Which thickness of a film with (110) faces gives AlCo (CsCl type) a surface energy of 2.130 J/m², to within 0.005 J/m²? This is determined by calculations with PBE in VASP. Runs are possible at 4, 8.1, 12.1 and 16.1 Å only.

The first run, at 16.1 Å, gives 2.120 J/m². Because the first run sat at the edge of the range and its value was too low, the search can only move in one direction. 12.1 Å is next and yields 2.132 J/m². This matches the target within tolerance. Two runs in total.